## Which of the films that contain indium has the wanted surface energy

Which of 13 films that contain indium comes to a surface energy of 0.737 J/m², give or take 0.040 J/m²? To find out, PBE calculations in VASP 6.6.1 are run for one candidate at a time. Earlier calculations give the mean nearest-neighbour distance of each candidate, as listed in the table below.

| candidate | crystal structure | film | mean nearest-neighbour distance (Å) |
|---|---|---|---|
| Al2InAs2P(100) | Imm2 | 8.2 Å | 2.45 |
| InN(001) | rock salt | 11.8 Å | 2.34 |
| In2Ni3Bi2(001) | C2/m | 10.4 Å | 2.60 |
| Al4InAs2P3(11-20) | R3m | 4.0 Å | 2.36 |
| Ga2InN3(010) | Cm | 5.0 Å | 1.94 |
| AlGaInN3(11-20) | P3m1 | 9.9 Å | 1.93 |
| La2InNi2(101) | P4/mbm | 3.5 Å | 2.63 |
| InCuAu(001) | Cmcm | 9.1 Å | 2.75 |
| InAuSn(110) | I4mm | 7.0 Å | 2.90 |
| YIn2N3(001) | Immm | 10.0 Å | 2.28 |
| AlGaInAs3(11-20) | P3m1 | 6.2 Å | 2.50 |
| In4Ni(110) | Ccce | 5.6 Å | 2.62 |
| Al2GaIn2Sb5(100) | Imm2 | 6.8 Å | 2.73 |

Within films that contain indium, previous results suggest that a larger mean nearest-neighbour distance usually comes with a lower surface energy, so the mean nearest-neighbour distance serves as a guide. The first candidate is Al4InAs2P3(11-20), with a calculated surface energy of 0.572 J/m². To bring the result up, a crystal with a smaller mean nearest-neighbour distance is needed, and InN(001), with a mean nearest-neighbour distance of 2.34 Å, gives 0.741 J/m². With this the result falls inside the tolerance, which identifies the crystal that was looked for.